The search concerns 14 crystals that contain magnesium, and the goal is a band gap of 3.429 eV, within 0.200 eV. With evGW0@r2SCAN in VASP, the candidates are calculated one at a time. The structures used here are those obtained from a preceding relaxation with r2SCAN.

The following table gives the mean atomic mass, known already, for all candidates.

```
candidate             mean atomic mass (u)
MgGa2Se4 (I-42m)                      68.5
MgZrN2 (P3m1)                         35.9
CaMgC2O6 (R-3)                        18.4
Mg3ZnW4N8 (C2/m)                      61.6
MgTiO3 (R3c)                          24.0
MgWN2 (P6_3/mmc)                      59.0
K2Mg2SbP (P4mm)                       46.6
Mg2Ge (antifluorite)                  40.4
MgZn2O3 (P3m1)                        33.8
MgZn3Se4 (P3m1)                       67.0
MgCd2Se3 (P3m1)                       81.0
Mg2AlAgS4 (I-42m)                     39.0
Na2Mg2SbP (P4mm)                      41.2
Mg4Te3Se (Pm-3m)                      69.9
```

Previous results for crystals that contain magnesium indicate that a higher mean atomic mass mostly comes with a smaller band gap. Candidates are chosen with this in mind.

For MgTiO3, the first candidate, the calculation gives 6.057 eV. Above the target as it is, this result calls for a crystal with a higher mean atomic mass. The choice falls on Na2Mg2SbP, with 41.2 u, which gives 1.928 eV. Fitting a straight line to the last two results gives about 34.9 u as the mean atomic mass for the target. With 35.9 u, MgZrN2 is the nearest candidate left, and it comes out at 3.434 eV. That matches the target of 3.429 eV within the tolerance, so this is the crystal that was looked for.